## Finding the biaxial strain in the (11-20) plane that gives SiC (P6_3mc) the wanted minimum direct gap

We look for the biaxial strain in the (11-20) plane that brings the minimum direct gap of SiC (P6_3mc) to 3.253 eV, with a tolerance of 0.010 eV. The calculations use PBE as implemented in FLEUR. We used crystal structures relaxed earlier with PBEsol. Runs are only possible at the following settings: -1, 0, +1 and +2 %.

We start at +2 %, which gives 3.155 eV. With the first run already at an end of the range and its value too low, there was just one direction left to go. Moving that way to 0 % gave 3.349 eV. From a linear estimate based on the last two runs, the target lies at about +1.0 %. Running at +1 %, the nearest available setting, yields 3.256 eV. With the result inside the tolerance around the target of 3.253 eV, the search is complete.